Runs with PBEsol in VASP 6.6.1 are made on 8 crystals of 5 elements, one candidate at a time, to find one with a band gap of 0.47 eV to within 0.10 eV. The formation energy of each candidate is known from earlier calculations:

| candidate | structure | formation energy (eV/atom) |
|---|---|---|
| Al3Ga2InAs3P3 | P1 | −0.3814 |
| ZrHfSiGeO8 | Pm | −2.8215 |
| ZnCd3TeSe2S | Amm2 | −0.4844 |
| MgZnHg6Se2S6 | Cm | −0.3817 |
| AlGa3Ag4Te4Se4 | C2 | −0.3326 |
| KBaNaSnO4 | P-1 | −1.8471 |
| MnCu4HgGe2Te8 | Amm2 | −0.0554 |
| Cs2AsPH4O8 | Pm | −1.6965 |

As a guide: in earlier results for crystals of 5 elements, a higher formation energy usually came with a smaller band gap. First up is KBaNaSnO4, which gives 1.45 eV. That is too high, so a crystal with a higher formation energy is next: Cs2AsPH4O8, whose formation energy is −1.6965 eV/atom. It gives 4.23 eV. The rule of thumb fails for Cs2AsPH4O8, whose result is further off than before. So more than formation energy is at work here. Carrying on. Since that is too high, MnCu4HgGe2Te8 is run next for its higher formation energy (−0.0554 eV/atom). It gives 0.00 eV. On a straight line through the last two results, the target would lie at a formation energy of roughly −0.2377 eV/atom. Among the remaining candidates AlGa3Ag4Te4Se4 comes closest, with −0.3326 eV/atom. It gives 0.40 eV. This crystal meets the target of 0.47 eV, so no further candidates need checking.